Determination of the biaxial strain in the (0001) plane that yields a target effective hole mass in Be3Cd3Se5S (P3m1)

The aim is to identify the biaxial strain in the (0001) plane for which Be3Cd3Se5S (P3m1) exhibits an effective hole mass of 0.290 mₑ within 0.006 mₑ. The calculations employ PBEsol+D3 as implemented in SIESTA. Prior to these calculations, all structures had been relaxed using PBE. Calculations could be carried out only at -4.5, -3, -1.5 and 0 %.

The first run, at 0 %, gives 0.399 mₑ.

A result that is too high at the outermost setting leaves only one direction open. The subsequent run therefore used −3 %, for which the value was 0.355 mₑ.

Moving further in the same direction, a run at −4.5 % is performed, giving 0.288 mₑ.

With this result inside the tolerance, the search is complete after three runs in total.